**The formation energy of crystals of space group Cm and the search for a target value**

We search 16 crystals of space group Cm for a formation energy of −1.39 eV/atom, within 0.05 eV/atom, and calculate the formation energy for one candidate at a time with PBEsol in Quantum ESPRESSO.

The following table gives the mean atomic mass for each candidate, which is known before the search.

| candidate | mean atomic mass (u) |
|---|---|
| Al7BN8 | 19 |
| Al2Ga2Se3S3 | 53 |
| Zr2Nb3C2N3 | 53 |
| NbAsP | 66 |
| AlGa5As2N4 | 48 |
| In3AsP2 | 80 |
| Zr4Se3S5 | 64 |
| Pd3Sn2Sb2 | 114 |
| AlGa4InAs6 | 73 |
| Al2SbAs2P | 59 |
| Zr3Ti3N4 | 47 |
| YSc2AlN4 | 33 |
| Al3InAs3N | 54 |
| Al5GaAs2P4 | 40 |
| Ga4AsN3 | 49 |
| Mg6TeSe2S3 | 44 |

Earlier results for crystals of space group Cm show that those with a higher mean atomic mass mostly have a higher formation energy. I use this to guide the choice. The search opens with AlGa5As2N4, which gives −0.37 eV/atom. With the result above the target, we turn to a lower mean atomic mass. The candidate Al7BN8 has a mean atomic mass of 19 u and gives −1.37 eV/atom. At −1.37 eV/atom, Al7BN8 matches the target of −1.39 eV/atom within the tolerance. In all, we make two runs.